### Searching crystals of space group Cm for a wanted effective hole mass

The question here is which of 12 crystals of space group Cm reaches an effective hole mass of 0.331 mₑ, give or take 0.080 mₑ. We calculated the effective hole mass one candidate at a time, using PBE in VASP 6.6.1. Here are the band gaps of all the candidates, as found in earlier calculations.

```
candidate     band gap (eV)
Al6Ga2SbP7            0.586
AlGa7N8               1.985
MgZn3S4               2.256
AlGa7As5P3            0.743
Ag2P2TeS5             1.070
Mg2ZnCdS4             2.235
Ga3InP4               0.914
Mg2Zn2Cd2S5O          1.294
ZnCdSeS               0.989
MnZnCd2Te4            0.589
Ge4SN4O               2.253
ScAl3O6               4.314
```

Previous results for crystals of space group Cm suggest that the band gap and the effective hole mass tend to rise together: a larger band gap mostly means a larger effective hole mass. We let this guide our choice.

1. The first candidate is Mg2ZnCdS4, and its effective hole mass comes out as 0.569 mₑ.
2. The result is too high. AlGa7N8, with a band gap of 1.985 eV, is a candidate with a smaller band gap, and it gives 0.436 mₑ.
3. This is higher than we want, so we went to Mg2Zn2Cd2S5O, whose band gap of 1.294 eV is smaller. We get 0.563 mₑ.
4. With Mg2Zn2Cd2S5O the value moved the wrong way, even though the rule of thumb said otherwise. The band gap alone does not settle it, so we went on. To bring the value down, the next candidate needed a smaller band gap, so I took ZnCdSeS (0.989 eV), which gave 0.296 mₑ.

This crystal fits the target of 0.331 mₑ, and the search ends after four runs.